Which of 8 films that contain tin has a band gap of 1.637 eV, within 0.060 eV? The band gap is calculated with r2SCAN in VASP, one candidate at a time. Each candidate's mean nearest-neighbour distance, known from earlier calculations, is given in the following table.

| candidate | crystal structure | film | mean nearest-neighbour distance (Å) |
|---|---|---|---|
| CuAgSn(001) | I4/mmm | 18.9 Å | 2.712 |
| Sn3TeSeS(11-20) | P3m1 | 8.5 Å | 2.732 |
| Cu2AgSn(11-20) | P-6m2 | 8.1 Å | 2.529 |
| ZnSn2O3(100) | C2/m | 8.9 Å | 2.045 |
| Pd3Sn(111) | Cu3Au type | 11.5 Å | 2.804 |
| CuAuSnBi(11-20) | P3m1 | 6.5 Å | 2.675 |
| SnO2(001) | Fd-3m | 9.0 Å | 2.071 |
| ZrSnS4(110) | Imma | 7.7 Å | 2.443 |

For films that contain tin, earlier results indicate that the band gap is mostly smaller where the mean nearest-neighbour distance is larger, which informs the choice of candidate.

First, Pd3Sn(111) is calculated, giving 0.000 eV.

Since the result is too low, SnO2(001) is chosen for its smaller mean nearest-neighbour distance (2.071 Å). It gives 1.609 eV.

That value lies within the tolerance, and the search among crystals ends here after two runs.